What thickness of a film with (11-20) faces gives MgCd2O3 (P3m1) the electron affinity we want?

The question here is which thickness of a film with (11-20) faces brings the electron affinity of MgCd2O3 (P3m1) to 4.499 eV, within 0.040 eV. We answer it with PBE calculations in VASP. Results can be obtained for 3.5, 5.2, 7 and 8.7 Å and nothing in between.

The search opens at 3.5 Å, with a result of 3.848 eV.

The opening run sat at one end of the range of settings, and its value was too low. With only one direction left to explore, we move to 7 Å, which produces 4.484 eV.

That is close enough, and the search ends.